The aim is to find the strain along [111] under uniaxial stress at which Ba (bcc) has a density of 3.843 g/cm³, within 0.008 g/cm³. Each run is a PBEsol calculation in the unnamed code. Runs are possible at -2.4, -1.2, 0, +1.2 and +2.4 % only.

The first run, at 0 %, gives 3.920 g/cm³.
The result so far is too high, and stretching a crystal usually lowers its density. This points to +1.2 %. Result: 3.879 g/cm³.
The last two results, joined by a straight line, reach the target at about +2.3 %. At +2.4 %, the nearest available setting, the result is 3.841 g/cm³.
This matches the target within tolerance. Three runs in total.